**Screening crystals that contain niobium by effective electron mass**

Which of the 12 crystals that contain niobium has an effective electron mass of 0.750 mₑ, give or take 0.010 mₑ? I checked one candidate at a time with r2SCAN calculations in VASP.

Here is the band gap for each candidate, taken from earlier calculations:

```json
[
  {"candidate": "Na2TaNbO6 (R3)", "band gap (eV)": 3.263},
  {"candidate": "Li2TaNbO6 (Pmm2)", "band gap (eV)": 3.020},
  {"candidate": "KBaTiNbO6 (F-43m)", "band gap (eV)": 2.029},
  {"candidate": "NaCaHfNbO6 (F-43m)", "band gap (eV)": 3.016},
  {"candidate": "Sc2NbPb4BiO12 (Pmm2)", "band gap (eV)": 1.124},
  {"candidate": "CsNb2InO7 (P4/mmm)", "band gap (eV)": 0.487},
  {"candidate": "Sc2TaNbO8 (P1)", "band gap (eV)": 3.494},
  {"candidate": "CsNb2BiO7 (P4/mmm)", "band gap (eV)": 1.992},
  {"candidate": "RbNbN2 (R-3m)", "band gap (eV)": 1.099},
  {"candidate": "Li2NbBiO6 (Fm-3m)", "band gap (eV)": 1.441},
  {"candidate": "TaNb3N4 (Cm)", "band gap (eV)": 0.568},
  {"candidate": "NbBiO4 (Cmmm)", "band gap (eV)": 1.676}
]
```

To choose, I relied on what earlier results show for crystals that contain niobium: where the band gap is larger, the effective electron mass is mostly larger too. The first candidate was Sc2NbPb4BiO12, and its effective electron mass came out as 0.517 mₑ. The value was below the target. Going to a larger band gap meant Li2NbBiO6, at 1.441 eV, which gave 0.272 mₑ. That moved away from the target. So for Li2NbBiO6 the band gap alone doesn't decide it. With the result too low, CsNb2BiO7 came next because of its larger band gap (1.992 eV). It gave 0.569 mₑ. A straight line through the last two results puts the target at a band gap of about 2.328 eV. Of the candidates left, KBaTiNbO6 comes nearest (2.029 eV), and it gave 0.522 mₑ. The result for KBaTiNbO6 moved away from the target, against the rule of thumb, so the band gap is clearly not all that counts. Since the result was too low, I moved to a crystal with a larger band gap, NaCaHfNbO6 (3.016 eV), and got 0.522 mₑ. To bring the value up, I chose Na2TaNbO6, with a larger band gap of 3.263 eV, and it gave 0.752 mₑ. This one fits, and the search ended after six runs.